**Y2TaNbO8 (P2): determination of the pressure that yields a target mean nearest-neighbour distance**

This section describes a search for the pressure that brings the mean nearest-neighbour distance of Y2TaNbO8 (P2) to 1.963 Å, with a tolerance of 0.001 Å. All runs use PBE in VASP. Runs are restricted to the settings 0, 4, 8 and 12 GPa.

At 0 GPa, a value of 1.985 Å is obtained in the first run. So far the result is too high. It is known that pressure usually brings the atoms closer together. The search is therefore moved to 4 GPa, and 1.977 Å is obtained. The last two runs are joined by a straight line, which meets the target at roughly 11.0 GPa. A run at 12 GPa, the nearest available setting, yields 1.963 Å. With this result inside the tolerance, the search is complete after three runs.